We looked for the pressure that brings the lattice parameter c of ZrWSiN (R3m) to 18.752 Å, with a tolerance of 0.020 Å, using LDA in the unnamed plane-wave code. The calculations could be done at 0, 5, 10, 15 and 20 GPa only.

The run at 0 GPa comes out at 18.935 Å. Since pressure usually shortens the lattice parameters and our value was too high, it made sense to try 10 GPa next. That run gave 18.749 Å. We stopped here, since this result is within the tolerance. In total the search took two runs.